The aim is to find the thickness of a film with (001) faces at which Hg (bcc) has a mean nearest-neighbour distance of 3.4763 Å, within 0.0020 Å. The runs were made with PBE in Quantum ESPRESSO 7.5. The choice is limited to 3.8, 5.7, 7.6 and 9.4 Å, since these are the only settings at which runs can be made.

The result of the first run, at 9.4 Å, is 3.5207 Å. The search began at the edge of the available settings, where the result came out too high. This leaves one direction open, and the run with 5.7 Å gives 3.5083 Å. The last step went the right way but not far enough, so the next run is at 3.8 Å, further on. It gives 3.4766 Å. This is close enough to the target to fall within the tolerance, and the search finishes with three runs.